The question is at which biaxial strain in the (001) plane the strain normal to the plane of BaAg2Se2 (I4/mmm) reaches -0.825 %, within 0.200 %. Calculations with PBE in GPAW answer it. Only the settings -2, -1, +1 and +2 % are available for runs.

The first run is made at -2 %. It gives 1.772 %. The current value is too high. It is known that a crystal that is stretched in a plane usually gets thinner across it. The next setting is chosen on that basis. The run uses -1 %. It gives 0.879 %. A linear estimate from the last two runs gives about +0.9 %. The closest setting available is +1 %. The run there gives -0.865 %. The condition is fulfilled. No further runs are needed.